Target: a mean nearest-neighbour distance of 2.1641 Å for CdSn5O6 (single layer), with a tolerance of 0.0004 Å. The setting to vary is the biaxial strain in its plane, and the calculations use r2SCAN in VASP. We can only run the calculations at -1.6, -0.8, 0, +0.8 and +1.6 %.

At −1.6 %, the first result is 2.1605 Å.

The current value is too low. From physics, stretching a crystal usually moves its atoms apart. That points us to 0 %, and the run gives 2.1642 Å. This is within the tolerance, so the search ends here.